The question addressed here is which strain along [100] under uniaxial stress brings the uniaxial stress of MnFeCo (I4mm) to 1.464 GPa, to within 0.300 GPa, and it is answered by a series of PBEsol calculations with Quantum ESPRESSO. The setup permits computations at -2, -1, +1 and +2 %, and no further settings are included in the series.

We begin at -1 %, where the calculation yields -1.494 GPa.

As the current result is too low and more stretching needs more tensile stress, the search continues on the side this indicates, with +1 %. That run gives 1.428 GPa.

With this value inside the tolerance, the search is complete after two runs.